Which of the films with (001) faces has the ionisation energy we are after?

Here the goal is an ionisation energy of 4.93 eV, to within 0.09 eV, and the candidates are 10 films with (001) faces. Using PBE in VASP 6.6.1, we calculate them one at a time. Earlier calculations already give the mean nearest-neighbour distance of each candidate, as listed below.

```
candidate,crystal structure,film,mean nearest-neighbour distance (Å)
TlCl(001),rock salt,16.3 Å,3.14
PtBiTe(001),P2_13,6.8 Å,2.71
Na3PSe4(001),P-42_1c,11.2 Å,2.52
Hf3Ti2O10(001),–,"8 Å, Ti at the surface",1.94
Cd2P3Cl(001),C2/c,11.3 Å,2.41
CdSe2(001),Pa-3,13.5 Å,2.53
HfCdO3(001),C2/m,7.1 Å,2.05
ZnSnO3(001),C2/m,6.0 Å,1.96
YTaO4(001),P2_1/c,3.8 Å,1.95
HfO2(001),Pbca,10.2 Å,2.03
```

Among films with (001) faces, a larger mean nearest-neighbour distance has mostly gone together with a lower ionisation energy in earlier results. That helps decide which candidate to try. Cd2P3Cl(001) goes first, and its ionisation energy comes out at 5.14 eV. The result is above the target, so we turn to a crystal with a larger mean nearest-neighbour distance, namely Na3PSe4(001) (2.52 Å), which gives 5.46 eV. Na3PSe4(001) breaks the rule of thumb. Its result lies further from the target, which shows that the mean nearest-neighbour distance alone does not decide the outcome. A result above the target was obtained, so CdSe2(001) was selected, having a larger mean nearest-neighbour distance of 2.53 Å. The calculation gave 4.96 eV. This crystal fits the target of 4.93 eV, and the search ends here.